Target: a longitudinal speed of sound of 7.6 km/s, tolerance 0.1 km/s, among 11 crystals of space group P31m. The calculations use r2SCAN in the unnamed plane-wave code and treat one candidate at a time. The table lists the mean nearest-neighbour distance of every candidate, taken from earlier calculations.

| candidate | mean nearest-neighbour distance (Å) |
|---|---|
| MgCd5SeS5 | 2.516 |
| Al3GaIn2N6 | 1.936 |
| AlIn5N6 | 2.044 |
| Al6AsN5 | 1.937 |
| ScAl2In3N6 | 1.984 |
| Si2SnC | 2.017 |
| AlGa2In3N6 | 1.967 |
| Sc6AsN5 | 2.133 |
| Si6GeSn5 | 2.470 |
| Ga6PN5 | 1.984 |
| AlGa3In2N6 | 1.949 |

The choice follows a trend seen in earlier results for crystals of space group P31m. Those with a larger mean nearest-neighbour distance mostly have a lower longitudinal speed of sound. The candidate AlGa3In2N6 goes first and gives 7.0 km/s. The result falls short of the target. We move to a smaller mean nearest-neighbour distance and pick Al3GaIn2N6 (1.936 Å), which gives 7.6 km/s. The candidate Al3GaIn2N6 meets the target with 7.6 km/s, after two runs.